# Crystals that contain antimony: selection by formation energy

Which of 14 crystals that contain antimony has a formation energy of -0.379 eV/atom, within 0.060 eV/atom? The formation energy is calculated with PBE in Quantum ESPRESSO, one candidate at a time. The mean atomic mass is already known for each candidate and is listed below.

```
candidate,structure,mean atomic mass (u)
Ca8SbAsP2I4,P-1,67.9
Ga2SbP,P-4m2,73.0
BaCo2SbAsO8,R3,44.6
Na2CuSbO4,P-6m2,36.9
Rb3Au3Sb2,R-3m,136.4
TiHgSbN,P3m1,96.1
Ba3Mg2Ta3Sb10,Amm2,123.4
Bi4Sb,I4/mmm,191.5
Al3InSb2As2,Cmm2,73.6
Ba2Mn2BiSb3,Immm,119.8
Al7Sb3As4,R3m,61.0
GaIn2Sb3,I-4m2,110.8
ZnNi2PdSb4,P2/m,97.0
LiAu2SbI6,P4/m,128.4
```

Earlier results for crystals that contain antimony show that those with a higher mean atomic mass mostly have a higher formation energy. This guides the choice of candidates.

First, Ba2Mn2BiSb3 is calculated, giving -0.546 eV/atom. As the value is below the target, Rb3Au3Sb2 is tried next, having a higher mean atomic mass (136.4 u). It yields -0.464 eV/atom. The value lies below the target. The next candidate has a higher mean atomic mass: Bi4Sb, at 191.5 u, which gives 0.152 eV/atom. The search ends here without a match. On the results so far and the rule guiding the search, the sought crystal should have a mean atomic mass between 136.4 u and 191.5 u, but none of the untried candidates falls in that range. The nearest result was that of Rb3Au3Sb2, at -0.464 eV/atom.